Among 13 crystals that contain gallium, we seek one with a band gap of 0.440 eV to within 0.100 eV, calculating the band gap with LAK in VASP for one candidate at a time. The crystal structures had previously been relaxed with PBE.

The table below lists the previously known mean atomic mass of each candidate.

\begin{tabular}{lrr}
\hline
candidate & structure & mean atomic mass (u) \\
\hline
Ga5As4N & R3m & 66.2 \\
Al3Ga2AsP4 & R3m & 41.9 \\
YGa3N4 & P-6m2 & 44.3 \\
ScGaBi2O6 & R3 & 62.9 \\
Sc3GaN4 & Imma & 32.6 \\
GaN & zinc blende & 41.9 \\
GaInAs2 & Pmc2\_1 & 83.6 \\
Ga2In3As3N2 & Cm & 73.7 \\
Al2Ga2SbN3 & P3m1 & 44.6 \\
AlGaIn6Sb4As4 & Pm & 98.3 \\
TaNbGa2N4 & P3m1 & 58.7 \\
TiTaGaO6 & P4\_2nm & 43.8 \\
LaMgGa & P-62m & 77.6 \\
\hline
\end{tabular}

In the case of crystals that contain gallium, earlier work shows that a higher mean atomic mass is largely associated with a smaller band gap, and the search is steered accordingly. For the first candidate, ScGaBi2O6, the calculated band gap is 3.622 eV. The result is above the target, so AlGaIn6Sb4As4, with a higher mean atomic mass of 98.3 u, is calculated next and gives 0.000 eV. The result is below the target, so GaInAs2, with a lower mean atomic mass of 83.6 u, is calculated next and gives 0.504 eV. This crystal therefore meets the criterion of 0.440 eV, and the search concludes after three runs.